### Finding a target effective electron mass among crystals that contain titanium

I am searching 9 crystals that contain titanium for an effective electron mass of 1.855 mₑ, within 0.100 mₑ, calculating one candidate at a time with LDA in Quantum ESPRESSO. From earlier calculations I already have the band gap of each candidate:

| candidate | structure | band gap (eV) |
|---|---|---|
| Mg2TiO4 | P4_122 | 3.522 |
| Sr2TiSnO6 | P4mm | 3.115 |
| BaTiO3 | P4mm | 1.817 |
| Sc2TiZnO6 | R3 | 3.212 |
| TiPdGe | half-Heusler | 0.752 |
| TiO2 | Pbcn | 2.654 |
| TiSi4C5 | R3m | 1.089 |
| Ba2ZrTiO6 | Amm2 | 2.705 |
| La2Ti3Ag2O10 | I4/mmm | 1.326 |

I go by a trend among crystals that contain titanium: a larger band gap usually comes with a larger effective electron mass.

I started with Sr2TiSnO6 and got 2.970 mₑ.

To bring the value down I chose BaTiO3, whose band gap of 1.817 eV is smaller. Its result is 0.561 mₑ.

The linear estimate from the last two results is a band gap of about 2.514 eV. The closest remaining candidate is TiO2, at 2.654 eV, which gives 1.893 mₑ.

This is within tolerance, so the search ends here after three runs.